This section searches 12 films with (11-20) faces for a surface energy of 0.330 J/m² ± 0.080 J/m². Calculations use r2SCAN in the unnamed plane-wave code, one candidate at a time.

The table lists the mean nearest-neighbour distance of every candidate, taken from earlier calculations.

```
candidate        crystal structure    film  mean nearest-neighbour distance (Å)
LiTaO3(11-20)                  R3c   5.2 Å                                1.860
Ga2SbAs(11-20)                P3m1   4.2 Å                                2.446
BaAgBi(11-20)             P6_3/mmc   4.9 Å                                2.978
CoNiAs2(11-20)               P-3m1   3.6 Å                                2.298
NiAs(11-20)              NiAs type   7.3 Å                                2.326
BN(11-20)                 wurtzite  12.8 Å                                1.520
Sn2SeS(11-20)                 R-3m   4.2 Å                                2.660
ZrHfTiN3(11-20)               P3m1   6.3 Å                                2.058
GaInSb2(11-20)                P3m1   9.1 Å                                2.688
TiWPC(11-20)                   R3m   4.7 Å                                2.189
ZnCdSeS(11-20)                 R3m   8.0 Å                                2.412
ThAl2(11-20)                P6/mmm  11.0 Å                                2.797
```

The choice of the next candidate follows a trend seen in earlier results for films with (11-20) faces: a larger mean nearest-neighbour distance mostly comes with a lower surface energy.

1. For Ga2SbAs(11-20), the first candidate, the calculation gives 0.427 J/m².
2. Above target. A candidate with a larger mean nearest-neighbour distance is taken: GaInSb2(11-20), mean nearest-neighbour distance = 2.688 Å, giving 0.389 J/m².

This crystal is the one that was looked for.